## Finding the share of Cd replaced by Zn that gives MgCdTe2 (R3m) the wanted lattice parameter c

Goal: find the share of Cd replaced by Zn that brings the lattice parameter c of MgCdTe2 (R3m) to 22.38 Å within 0.03 Å, using PET-OMat-S calculations in UPET. Runs are available only at 0, 25, 50, 75 and 100 %.

A first calculation at 100 % yields 22.12 Å. I began at one end of the available settings. The value was too low, so the only settings left to try were on one side, and I continued with 75 %. It gave 22.24 Å.

A straight line through the last two runs reaches the target at about 46 %. The nearest available setting is 50 %, which gives 22.37 Å. That meets the target within tolerance. I ended the search after three runs.